Selecting from crystals that contain tin by mean nearest-neighbour distance

Which of 13 crystals that contain tin has a mean nearest-neighbour distance of 2.14 Å, within 0.04 Å? We calculate the mean nearest-neighbour distance one candidate at a time with SCAN in VASP.

The table gives the known mean atomic mass of every candidate.

| candidate | mean atomic mass (u) |
|---|---|
| Si4Ge2SnC3 (I-4m2) | 41.2 |
| ZrTiSn2O6 (P4mm) | 47.3 |
| InCuSn (P4mm) | 99.0 |
| GeSnO4 (Cmmm) | 42.6 |
| Si5Sn2C (Cmm2) | 48.7 |
| Ge2Sn5C3 (P3m1) | 77.5 |
| Ge4SnSe5 (Cm) | 80.4 |
| Y2MgAu2Sn (P3m1) | 119.1 |
| Ba2TiSnO6 (Fm-3m) | 53.7 |
| SnPbSe2 (R-3m) | 121.0 |
| AgAu2Sn (F-43m) | 155.1 |
| SnC (wurtzite) | 65.4 |
| Sn2Pb3Se5 (C2/m) | 125.4 |

For crystals that contain tin, earlier results link a higher mean atomic mass mostly to a larger mean nearest-neighbour distance. This guides the selection. Sn2Pb3Se5 is tried first, with a mean nearest-neighbour distance of 3.02 Å. Since the value lies above the target, we turn to GeSnO4, whose mean atomic mass is lower at 42.6 u. It gives 1.92 Å. From a straight line through the last two points, the target lies at a mean atomic mass near 59.2 u. We calculate Ba2TiSnO6 (53.7 u) and obtain 2.17 Å. This crystal fulfils the requirement, and the search is complete after three runs.